Sought is the number of layers that brings the minimum direct gap of Ge2SeS (Pmc2_1) to 1.489 eV, to within 0.020 eV, as calculated with HSE06@PBE in GPAW. The crystal structures were relaxed beforehand with another method, rev-vdW-DF2. At settings other than 1, 2, 3 and 4 layers, no runs are possible.

Run one is made at 2 layers and gives 1.667 eV. One run cannot tell which way lowers the value, so the next is at 1 layer. It gives 1.808 eV. The value moved away from the target. Going the other way, to 3 layers, gives 1.496 eV. The search therefore ends here, after three runs, with a result close enough to 1.489 eV.